## Finding the share of As replaced by Sb that gives Al4As3P (P-43m) a target lattice parameter a

For Al4As3P (P-43m), we look for the share of As replaced by Sb at which the lattice parameter a comes to 5.84 Å within 0.02 Å. All runs use PET-OMat-S+D3(BJ) and are done in UPET. Runs can be done at 0, 33.3, 66.7 and 100 %, but not at any setting in between or beyond.

At 33.3 %, the first result is 5.74 Å. We are below the target, and with only one run we cannot say which way to go. Trying 66.7 % gives 5.85 Å. That falls close enough to 5.84 Å, and the search is done.